We look for the pressure at which Ge3N4 (P31c) has a mean nearest-neighbour distance of 1.79 Å (to within 0.01 Å), using r2SCAN+D3(BJ) in the unnamed plane-wave code. Runs can be performed at 0, 4, 8 and 16 GPa, but not at any intermediate setting.

Our first run is at 0 GPa and gives 1.83 Å. Because pressure usually brings the atoms closer together, a value that is too high points toward 8 GPa. That run gives 1.81 Å. By a linear estimate the target lies near 16.0 GPa. The nearest setting we can use is 16 GPa, which gives 1.79 Å. The result falls within the tolerance, and no further runs are needed.